# Worked exercise: setting the effective hole mass of Lu2Ge2O5 (P-3m1) through the pressure

We wanted to find the pressure at which the effective hole mass of Lu2Ge2O5 (P-3m1) came to 1.484 mₑ, within 0.010 mₑ, and answered this with r2SCAN calculations in VASP. The structures used here had first been relaxed with a different method, PBE. The available settings were 0, 2, 4 and 8 GPa, and no calculations were made between or beyond them.

The search started with a run at 0 GPa, which gave 1.597 mₑ. With the first run at the end of the available range and its result too high, every remaining candidate lay on one side. We took 2 GPa next and obtained 1.526 mₑ.

According to a straight line through the two latest points, the target lay near 3.2 GPa. A run at 4 GPa, as close to this as possible, gave 1.478 mₑ. The result was close enough to 1.484 mₑ, within the tolerance, and the search stopped here.